### Searching over pressure for a target band gap in Sr2HfSnO6 (P4/mmm)

The aim here is to find the pressure that gives Sr2HfSnO6 (P4/mmm) a band gap of 5.226 eV, within 0.060 eV. I ran the calculations with HSE06@PBE in GPAW. All structures come from an earlier relaxation with PBE, and I used them as they were. The available settings are 0, 4, 8 and 16 GPa. No runs are possible between or beyond these values.

The search began at 8 GPa, with a result of 4.704 eV. The result lies below the target, but one run says nothing about the direction, so I added a run at 4 GPa. That gave 4.407 eV. A linear estimate from the last two runs points to about 15.0 GPa. I used 16 GPa, the closest available setting, and it gave 5.238 eV. Since this lies within the tolerance, no further runs were needed. The search took three runs in total.